We ask which of 9 crystals that contain germanium has a formation energy of -2.53 eV/atom, within 0.10 eV/atom. The formation energy is calculated with MACE-MPA-0 in MACE 0.3.16, one candidate at a time.

Each candidate's mean nearest-neighbour distance is known from earlier calculations. These values are shown below.

| candidate | structure | mean nearest-neighbour distance (Å) |
|---|---|---|
| Ta2GeSnC2 | P3m1 | 2.17 |
| VMoGe3As | Cm | 2.66 |
| CoGe | Pnma | 2.34 |
| HfGeO3 | Amm2 | 1.97 |
| Co2Pd2SiGe | P-6m2 | 2.45 |
| ZrHfSiGeO8 | P2 | 1.80 |
| La2AlPt4Si2Ge | P2_1/m | 2.65 |
| Ni3Ru5Si2Ge2 | Pm | 2.43 |
| LaTaSiGeO8 | I-4m2 | 1.81 |

Earlier results give a useful pointer here: among crystals that contain germanium, those with a larger mean nearest-neighbour distance tend, in most cases, to have a higher formation energy as well.

A first calculation on Co2Pd2SiGe yields -0.21 eV/atom. As the value is too high, the next candidate should have a smaller mean nearest-neighbour distance. For LaTaSiGeO8, with 1.81 Å, the calculation gives -2.73 eV/atom. Since the value is too low, we move to a crystal with a larger mean nearest-neighbour distance, namely HfGeO3 at 1.97 Å. Its result is -2.56 eV/atom. The search thus ends with this crystal, which matches the target of -2.53 eV/atom within the tolerance. In total it took three runs.